### Candidates with a given formation energy from crystals of 5 elements

The target is a formation energy of -3.0424 eV/atom, with a tolerance of 0.1000 eV/atom, among 9 crystals of 5 elements. Each candidate is calculated in turn with PBEsol in Quantum ESPRESSO 7.5.

Listed below is the volume per atom of the candidates, as found in earlier calculations.

| candidate | volume per atom (Å³) |
|---|---|
| LiMgMn3ZnO8 (R3m) | 9.768 |
| Zn2Be3CdTe3Se3 (P31m) | 23.066 |
| Zn2Cd2TeSeS2 (Amm2) | 24.804 |
| AlGaIn4As5P (Cm) | 25.788 |
| BaSrScTaO6 (P4/nmm) | 13.379 |
| SrZrHfPbO6 (I-4) | 13.652 |
| BaSrHfTiO6 (Pmm2) | 13.273 |
| InNi2Au2Pd2Ge (P3m1) | 15.239 |
| ZrHfTiNbSi4 (Pm) | 15.883 |

Within crystals of 5 elements, earlier results point to a higher formation energy for those with a larger volume per atom, in most cases. This serves as a guide in the search.

First in line is Zn2Cd2TeSeS2, with a formation energy of -0.5592 eV/atom. Too high. The search turns to SrZrHfPbO6, whose volume per atom of 13.652 Å³ is smaller, and finds -2.9917 eV/atom. With this result, the search has found its crystal.